The aim here is to find the share of Zn replaced by Cd at which Mg4Zn3O7 (C2/m) attains a lattice parameter c of 7.014 Å, to within 0.020 Å. The lattice parameter c is computed with r2SCAN+rVV10 in the unnamed plane-wave code. Calculations are available only at the following settings: 0, 33.3, 66.7 and 100 %.

The first run, at 33.3 %, gives 6.751 Å.

This is too low, and a single run does not show which way to go, so a second run is made at 66.7 %. It gives 6.855 Å.

The change was in the right direction but too small, so we go on to 100 % and obtain 7.001 Å.

This meets the target of 7.014 Å within the tolerance, which concludes the search after three runs.